The question is at which biaxial strain in the (001) plane the volume per atom of V3Ge (Pm-3n) reaches 12.59 Å³, within 0.03 Å³. I answered it with PET-OMAD-S calculations in UPET. The setup allows runs at -4.5, -3, -1.5 and 0 % and at no other settings.

The first run, at -1.5 %, gives 12.77 Å³. The value so far is too high. Since stretching a crystal usually gives it more volume, the next run was -4.5 %, which gave 12.36 Å³. From a straight line through the last two points, the target falls at about -2.8 %. At -3 %, the nearest setting, the result is 12.57 Å³. This lies within the tolerance of the target, which ends the search.